Finding the biaxial strain in the (100) plane at which AlGaIn3Sb5 (Cm) has a given density

Exercise: at which biaxial strain in the (100) plane does the density of AlGaIn3Sb5 (Cm) reach 5.457 g/cm³, within 0.020 g/cm³? We answer this with calculations using PET-OMat-S+D3(BJ) in UPET. Calculations are available only at -3, -1.5, 0, +1.5 and +3 %.

First, a run at +1.5 %. This gives 5.273 g/cm³. The value so far is too low. We know that stretching a crystal usually lowers its density. So the next setting is −1.5 %, on the side this points to. It gives 5.470 g/cm³. This is within the tolerance, so the search ends.